The question was at which pressure the Fermi velocity of AuSbS2 (C2/m) reached 7.937 ×10⁵ m/s, within 0.006 ×10⁵ m/s. It was answered with PBE calculations in GPAW. Runs were available for 0, 0.5, 1 and 1.5 GPa, and only for these.

The first run, at 0 GPa, gave 7.730 ×10⁵ m/s. Next came 0.5 GPa, which gave 7.873 ×10⁵ m/s. It was chosen because the first run, made at an extreme setting, had given a value that was too low, leaving settings on one side only.

A further step in the same direction, to 1 GPa, gave 7.937 ×10⁵ m/s. With this the target of 7.937 ×10⁵ m/s was met within the tolerance, and the search stopped.